This search looked among 12 crystals that contain phosphorus for one with a Debye temperature of 546.7 K, within 20.0 K, calculating one candidate after another with PET-MAD-S 1.6+D3(BJ) in UPET 0.3.1.

Values of the mean nearest-neighbour distance from earlier calculations are given below for all candidates.

| candidate | structure | mean nearest-neighbour distance (Å) |
|---|---|---|
| Al3As2P | P3m1 | 2.403 |
| Nb4As3P | C2 | 2.570 |
| Al2BAsP2 | I-4m2 | 2.227 |
| Ga6As5P | P3m1 | 2.417 |
| In2SbP | P-4m2 | 2.636 |
| FeP2 | Pnnm | 2.228 |
| GaRu2P | P2_1 | 2.313 |
| GaBPN | P3m1 | 1.775 |
| GaInAsP | Pmm2 | 2.445 |
| Al5SbAs3P | R3m | 2.444 |
| Al5InAs2P4 | Cm | 2.393 |
| InP | zinc blende | 2.544 |

The candidates were ordered using earlier results for crystals that contain phosphorus: in those, a larger mean nearest-neighbour distance mostly meant a lower Debye temperature.

For In2SbP, the first candidate, the Debye temperature came out as 228.2 K. This was too low, so a crystal with a smaller mean nearest-neighbour distance came next: Al2BAsP2, whose mean nearest-neighbour distance was 2.227 Å. It gave 554.9 K. This was the crystal that was sought, and the search stopped after two runs.